The question is which of 14 films that contain nitrogen has a minimum direct gap equal to 2.52 eV to within 0.20 eV. Candidates are calculated one after another with PBEsol, using VASP.

The candidates and their mean nearest-neighbour distance, as obtained in earlier calculations:

```
candidate            crystal structure                    film  mean nearest-neighbour distance (Å)
Sc4InN5(010)                      Immm                   9.0 Å                               2.2001
AlBPN(010)                          Cm                   7.7 Å                               1.7370
Sc3AlN4(100)                    I4/mmm                   8.8 Å                               2.0993
GaInAsN(11-20)                    P3m1                   5.6 Å                               2.0732
Al2PN(11-20)                      P3m1                   6.9 Å                               1.9643
Sc2AlIn3N6(010)                   C2/m                   9.6 Å                               2.1226
BN(11-20)                     wurtzite                  10.2 Å                               1.5111
Sr4MgZnN4(100)                    Cmmm                   8.1 Å                               2.1534
AlBN2(11-20)                      P3m1                   7.1 Å                               1.5919
MgSiN2(110)                      I-42d                   4.9 Å                               1.7671
GaInN2(010)                     Pmc2_1                  17.5 Å                               1.9858
CsCNO(100)                        Pnma                  11.7 Å                               1.6704
AlGa2As2N(100)                   I-4m2                   3.7 Å                               2.1440
Sc2Al3Ga5N10(11-20)                  –  8 Å, Sc at the surface                               1.9000
```

Among films that contain nitrogen, a larger mean nearest-neighbour distance has mostly gone with a smaller minimum direct gap in earlier results. The next candidate is chosen on this basis.

1. The search begins with Sc2Al3Ga5N10(11-20), which gives 2.10 eV.
2. Below target. Selecting a smaller mean nearest-neighbour distance: MgSiN2(110), mean nearest-neighbour distance 1.7671 Å, result 2.24 eV.
3. The value is too low. AlBPN(010), with its smaller mean nearest-neighbour distance of 1.7370 Å, is calculated next and yields 0.51 eV.
4. AlBPN(010) moves the result in the wrong direction. The rule based on mean nearest-neighbour distance does not hold in this case, and the search is continued. To raise the result, BN(11-20) is chosen, whose mean nearest-neighbour distance is smaller (1.5111 Å). Its value is 4.21 eV.
5. Linear estimate: target at mean nearest-neighbour distance ≈ 1.6143 Å. Nearest remaining candidate: AlBN2(11-20), mean nearest-neighbour distance 1.5919 Å. Result: 2.50 eV.

The value lies within the tolerance around the target of 2.52 eV, so this crystal is the one sought.